I searched 11 crystals of three elements for a Debye temperature of 91.36 K, allowing 10.00 K. The calculations were made with PET-MAD-S 1.6+D3(BJ) in UPET, one candidate after another. For each candidate, the volume per atom has been calculated previously and is given in the following table.

| candidate | volume per atom (Å³) |
|---|---|
| LuSc3N4 (P-43m) | 14.743 |
| NbAg3S4 (P-43m) | 27.178 |
| Sc5In2N7 (C2/m) | 11.528 |
| Cs7KF8 (Fm-3m) | 25.781 |
| AlIn6As7 (R3m) | 27.166 |
| AlInS3 (R32) | 19.411 |
| ZnCd2Te3 (Cm) | 32.199 |
| TiSnS4 (I-4) | 25.655 |
| Cs2HgTe2 (Pbam) | 47.491 |
| MgHgS2 (P-4m2) | 23.937 |
| Cd4Te3Se (P-43m) | 32.981 |

To choose the next candidate, I relied on earlier results for crystals of three elements: those with a larger volume per atom mostly show a lower Debye temperature.

I began with ZnCd2Te3, whose Debye temperature came out as 174.61 K.

To bring the value down, the next crystal needed a larger volume per atom. I took Cd4Te3Se, with 32.981 Å³, and the result was 156.47 K.

This value is too high. A larger volume per atom was called for, so I chose Cs2HgTe2, at 47.491 Å³, which gave 90.21 K.

That result identifies the crystal I was looking for, and no further candidates were examined.